**Finding the strain along [001] under uniaxial stress that gives Cu3N (ReO3 type) a chosen maximum zone-centre phonon frequency without LO shift**

We asked at which strain along [001] under uniaxial stress the maximum zone-centre phonon frequency without LO shift of Cu3N (ReO3 type) reaches 732.48 cm⁻¹, to within 8.00 cm⁻¹, and answered this with PBEsol calculations in GPAW. The setting can take only the values -3.6, -2.4, -1.2 and 0 %, and no other values were available for the calculations.

At 0 %, the first calculation yields 677.76 cm⁻¹. Because the first run was made at an extreme setting and its value came out too low, the search can move in one direction only. With -2.4 %, the result is 779.37 cm⁻¹.

The linear estimate based on the last two runs is about -1.3 %. At -1.2 %, the nearest setting available, the result is 727.44 cm⁻¹. That result lies within the tolerance, so the search stops after three runs.